Aim: the strain along [100] under uniaxial stress that brings the mean nearest-neighbour distance of Ti3VO8 (C222) to 1.9416 Å, within 0.0005 Å. Method: PET-OMat-S in UPET. My calculations are restricted to the settings -3, -2, -1 and 0 %, so I cannot evaluate any value in between.

I start at 0 %. The result is 1.9458 Å.

The result so far is too high. Since stretching a crystal usually moves its atoms apart, I move to -2 %, which gives 1.9383 Å.

A straight line through the last two runs reaches the target at about -1.1 %. The nearest available setting is -1 %, which gives 1.9419 Å.

This is within the tolerance, so I stop here.